**Crystals of space group P-3m1 that contain sulfur: screening by Debye temperature**

15 crystals of space group P-3m1 that contain sulfur. Looking for a Debye temperature of 316.76 K (within 6.00 K). One calculation per candidate, PBEsol in the unnamed plane-wave code.

Mean atomic mass for all candidates, known beforehand:

```
candidate  mean atomic mass (u)
Cd3SeS2                      80
Pb3SeS2                     127
Ba2MgS3                      66
Sm2TeS2                      98
MgCdS2                       50
K3NaS2O8                     24
Sc3Sb2S                      68
Ba3SeS2                      93
Ce2ZrS6                      63
Lu3Sb2S                     133
La2TeS2                      94
Sn3SeS2                      83
Y3Sb2S                       90
Cd2SnS3                      73
Mg2SnS3                      44
```

Earlier results on crystals of space group P-3m1 that contain sulfur: as the mean atomic mass rises, the Debye temperature mostly falls. A higher mean atomic mass usually means a lower Debye temperature. This guides which candidate to try.

Began with Y3Sb2S, which gives 307.15 K. Under target, so lower mean atomic mass next. Candidate Sn3SeS2, mean atomic mass 83 u. Result: 265.76 K. Wrong direction with Sn3SeS2, despite its mean atomic mass. Keep searching. Under target, so lower mean atomic mass next. Candidate Ce2ZrS6, mean atomic mass 63 u. Result: 272.92 K. This is below the target, so a crystal with a lower mean atomic mass is next: Mg2SnS3, with 44 u. It gives 401.34 K. Linear estimate for mean atomic mass: 57 u. MgCdS2 is closest among those left, with 50 u. Value 316.90 K. This is the crystal we were looking for. The search ends.